For GeO2 (Pccn), the mean nearest-neighbour distance depends on the biaxial strain in the (001) plane. The search seeks a mean nearest-neighbour distance of 1.738 Å, within 0.001 Å. The calculations use VASP with r2SCAN. The possible settings are 0, +1.5, +3 and +4.5 %. Values between them were not calculated.

The first run is made at 0 %. The result is 1.727 Å. The last result was too low. In general, stretching a crystal usually moves its atoms apart. This led to +1.5 % as the next setting, with a result of 1.732 Å.

A straight line through the last two runs reaches the target at about +3.3 %. The nearest available setting is +3 %. It gives 1.738 Å. The result lies within the tolerance. No further runs were needed.

The following table summarizes the runs. Their order is the order in which they were made.

| strain (%) | mean nearest-neighbour distance (Å) |
|---|---|
| 0 | 1.727 |
| 1.5 | 1.732 |
| 3 | 1.738 |